### Reaching a set density in Ge5Sn (Cm) by changing the pressure

For Ge5Sn (Cm), which pressure brings the density to 5.335 g/cm³, within 0.007 g/cm³? We calculate it with GFN1-xTB, using tblite. The settings we can actually compute are 0, 0.5, 1, 1.5 and 2 GPa, and no others.

At 0 GPa the result is 5.240 g/cm³.

We are too low at the moment. We know that pressure raises the density. That points to 0.5 GPa, which gives 5.278 g/cm³.

Good direction, not there yet. Going further to 1 GPa gives 5.315 g/cm³.

Fit a straight line to the last two results and the target lands at roughly 1.27 GPa. At 1.5 GPa, the nearest setting, we get 5.351 g/cm³.

The target 5.335 g/cm³ falls between the results for 1 GPa and 1.5 GPa, which sit next to each other in the list of settings. Both miss the tolerance. The best we can do is 1.5 GPa, with 5.351 g/cm³. Interpolating linearly, the target would be hit at about 1.28 GPa.